Using VASP with r2SCAN+D4, we calculate the volume per atom of 13 crystals that contain zinc one at a time, until one reaches 29.5 Å³ within 0.8 Å³.

Below, the candidates are listed with their mean atomic mass, which we know beforehand.

| candidate | mean atomic mass (u) |
|---|---|
| ZnCdTe2 (P3m1) | 108.2 |
| ZnCdTe2 (P-4m2) | 108.2 |
| ZnIn2S4 (R3m) | 60.5 |
| ZnS (zinc blende) | 48.7 |
| MgZnO2 (P3m1) | 30.4 |
| MgZn3O4 (Pmc2_1) | 35.6 |
| Zn2TeSe (P-4m2) | 84.3 |
| ZnCd2HgSe2S2 (R3m) | 89.1 |
| Zn2Cd2Te3Se (R3m) | 102.2 |
| LaZnSi (P6_3/mmc) | 77.5 |
| Zn2NCl (P3m1) | 45.1 |
| ZnCdSe2 (R3m) | 83.9 |
| Zn2BrN (P3m1) | 56.2 |

In earlier results for crystals that contain zinc, crystals whose mean atomic mass is higher mostly have a volume per atom that is larger. This gives us a reasonable order in which to try the candidates. We start the search with ZnCdSe2 and obtain 25.4 Å³. That lies below the target, so we look for a higher mean atomic mass. The choice is Zn2Cd2Te3Se, whose mean atomic mass is 102.2 u, and the result is 29.9 Å³. The result lies within the tolerance, which makes this the crystal sought. No further candidates need to be checked.